**Finding the biaxial strain in the (0001) plane at which ZnGeO3 (R3c) has the desired minimum direct gap**

Calculations with PBEsol, run in VASP 6.6.1, are used to find the biaxial strain in the (0001) plane that gives ZnGeO3 (R3c) a minimum direct gap of 1.77 eV within 0.02 eV. Runs may be made at -2, -1, 0, +1 and +2 %. No other settings are possible.

The first run, at 0 %, gives 1.64 eV. Too low. With one run only, the direction is unclear, and a second run at +2 % is made. It yields 1.43 eV. A straight line through the last two runs reaches the target at about -1.2 %. The nearest setting available is -1 %, which gives 1.72 eV. The last step did not go far enough. Continuing to -2 % gives 1.78 eV. This meets the target: at -2 %, the value is 1.78 eV. In all, four runs were made. By interpolation between the runs, the exact value of 1.77 eV corresponds to about -1.83 %.